Task: tune the thickness of a film with (110) faces until LaSO (Cmce) has a band gap of 2.062 eV, within 0.020 eV. All runs are PBEsol in the unnamed plane-wave code. The available settings are limited to 5.4, 8, 10.7 and 13.4 Å, and the answer must be sought among these.

Starting point 13.4 Å, result 1.604 eV.

First run was at the edge of the available settings, and the value fell short. That leaves only settings on one side to try. Running 8 Å next: 1.905 eV.

The last step went the right way but not far enough, so we went on to 5.4 Å. It gives 2.075 eV.

This falls within the tolerance of the target, and the search ends after three runs.